Finding the strain along [1-100] under uniaxial stress that gives TiSi3O8 (R3m) a chosen band gap

We look for the strain along [1-100] under uniaxial stress at which TiSi3O8 (R3m) has a band gap of 4.224 eV, within 0.009 eV, using PBEsol in VASP. We can run the calculations at -4.5, -3, -1.5 and 0 %, and at no other settings.

Our first run is at -3 %. It yields 4.196 eV.

We are below the target and cannot yet tell which way to move, so we run at -1.5 %. The result is 4.243 eV. The target of 4.224 eV lies between the results for -3 % and -1.5 %, which are neighbours among the available settings. Neither is within the tolerance, so the search ends without a match. -1.5 % comes closest, at 4.243 eV, and linear interpolation puts the target near -2.1 %.